At what pressure does the band gap of Te (R-3) reach 1.23 eV, to within 0.03 eV? This is answered with a series of HSE06 calculations in VASP. Runs are possible at 0, 0.5, 1 and 2 GPa and at no other setting.

A first calculation at 0 GPa returns 1.46 eV.

The first run used a setting at the end of the available range, and its result was too high. Only settings on one side therefore remain, and the next to try is 0.5 GPa, which gives 1.23 eV.

At 0.5 GPa the result, 1.23 eV, lies within tolerance of the target of 1.23 eV, and the search ends after two runs.